Calculations with r2SCAN in the unnamed code were used to establish at which biaxial strain in the (0001) plane the in-plane stress of ZrTaSi2 (R-3m) comes to 1.727 GPa, with a tolerance of 0.300 GPa. Of all conceivable settings, runs are possible only at -2, -1, +1 and +2 %.

The first run, at -1 %, gave -1.675 GPa. Because more stretching needs more tensile stress, a result that is too low indicates on which side the next setting lies. +2 % was therefore run, giving 2.900 GPa.

From a straight line through the last two points, the target is expected at approximately +1.2 %, so the nearest available setting, +1 %, was used next, giving 1.591 GPa. This lies within the tolerance, and the search was completed.